### A target shear modulus among crystals with the cubic perovskite structure

Which of 15 crystals with the cubic perovskite structure has a shear modulus of 12.61 GPa, within 3.00 GPa? We calculate shear modulus for one candidate at a time, at the SevenNet-0 level with SevenNet 0.13.0.

From earlier calculations, the volume per atom of every candidate is already known and is given in the following table.

```
candidate  volume per atom (Å³)
CsBaH3                     26.6
AlInO3                     10.3
MgTaO3                     12.8
TiGeO3                     11.7
KPdF3                      16.0
RbZnF3                     14.7
SrGeO3                     11.5
PbTiO3                     12.5
BaCuF3                     15.4
TaZnO3                     12.8
CaSnO3                     13.4
KMnF3                      15.5
BaGeO3                     12.6
CsTlI3                     49.4
BaRuO3                     13.5
```

Among crystals with the cubic perovskite structure, a larger volume per atom has mostly gone with a lower shear modulus in earlier results. The choice of candidates follows this trend.

For CsTlI3, the first candidate, the calculated shear modulus is 2.62 GPa. Since the value is too low, CsBaH3 is tried next, having a smaller volume per atom of 26.6 Å³. It yields 9.70 GPa. This identifies the crystal sought, which concludes the search.